For KMgF3 (cubic perovskite), the minimum direct gap is to be brought to 8.194 eV, within 0.040 eV, by varying the pressure. Calculations with PBEsol in VASP 6.6.1 supply the values. No setting other than 0, 3, 6 and 9 GPa is available for a run.

At 0 GPa, the starting point, the result is 7.454 eV.

A value too low at the extreme setting leaves settings on one side only. Of these, 3 GPa comes next. Its result is 7.733 eV.

A linear estimate from the last two results puts the target near 8.0 GPa. The closest setting available, 9 GPa, gives 8.209 eV.

The search ends here, after three runs. The result is within the tolerance.